Screening crystals of the Cu3Au type for a given density

I went looking among 11 crystals of the Cu3Au type for one with a density of 2.460 g/cm³ (tolerance 0.600 g/cm³), running VASP 6.6.1 with LDA on one candidate after another.

The table below gives the mean atomic mass of each candidate, known before the search.

| candidate | mean atomic mass (u) |
|---|---|
| AlCu3 | 54 |
| HfOs3 | 187 |
| GdIn3 | 125 |
| LiGa3 | 54 |
| ZrOs3 | 165 |
| ZrRh3 | 100 |
| Na3Sc | 28 |
| NaSc3 | 39 |
| YSn3 | 111 |
| Sc3Al | 40 |
| Au3Pd | 174 |

Among crystals of the Cu3Au type, a higher mean atomic mass has mostly gone with a higher density in earlier results. I let that steer which candidate to try.

I started with AlCu3, whose density came out at 7.781 g/cm³. Too high. Next I took Na3Sc, whose mean atomic mass is lower (28 u), and got 1.639 g/cm³. From a linear estimate based on the last two results, the target should be near a mean atomic mass of 31 u. The closest remaining candidate is NaSc3, at 39 u, which gave 2.759 g/cm³. So this is the crystal I was looking for, and I stopped after three runs.